Searching among crystals of three elements for a chosen minimum direct gap

Which of 10 crystals of three elements has a minimum direct gap of 1.454 eV, within 0.100 eV? The minimum direct gap is calculated with PBE in GPAW, one candidate at a time. Each candidate's formation energy is known from earlier work of this kind and is shown in the following table.

```
candidate  structure  formation energy (eV/atom)
B3PN2           Imm2                     -0.4832
ZnPdO2          Pmna                     -0.8493
In4AsP3        P-43m                     -0.2511
Al4BiSb3       P-4m2                     -0.1107
HfPb3F10        Pmmm                     -2.7506
MgZnCl4     I4_1/amd                     -1.1254
PtTeS          F-43m                     -0.3578
KNa2S3          Amm2                     -0.8618
Al5Sb2As3       Imm2                     -0.3400
Ta2Zn2O7        C2/m                     -2.2341
```

Among crystals of three elements, previous calculations indicate that a higher formation energy usually goes with a smaller minimum direct gap. This trend informs which candidate to examine next.

The first candidate is Ta2Zn2O7, whose minimum direct gap comes out as 3.530 eV. The result exceeds the target, and the search turns to a higher formation energy. The choice is B3PN2, at -0.4832 eV/atom, which yields 0.709 eV. A linear estimate from the last two results gives a formation energy of about -0.9456 eV/atom. KNa2S3 is nearest among those left. Its formation energy is -0.8618 eV/atom, and it gives 1.619 eV. Linear estimation gives a formation energy of about -0.7932 eV/atom for the target. Among the candidates left, ZnPdO2 lies nearest at -0.8493 eV/atom, and its result is 1.164 eV. After four runs, the search closes without a match. Taken together with the rule that guided it, the results point to a crystal whose formation energy lies between -0.8618 eV/atom and -0.8493 eV/atom, yet none of the remaining candidates falls in that range. The nearest result was that of KNa2S3, at 1.619 eV.